In this exercise we ask at which strain along [010] under uniaxial stress the band gap of SiGeN2O (Cm) reaches 3.307 eV, within 0.010 eV. We answer it with PBE calculations in VASP 6.6.1. For this exercise, a calculation can be done at -1.5, 0, +1.5 and +3 %, but not in between or beyond these values.

Our first try is at 0 %, and it comes out at 3.408 eV. Too high so far. To see which way the value moves, we make a second run at +1.5 %, which gives 3.314 eV. That is close enough to the target of 3.307 eV, and we can stop.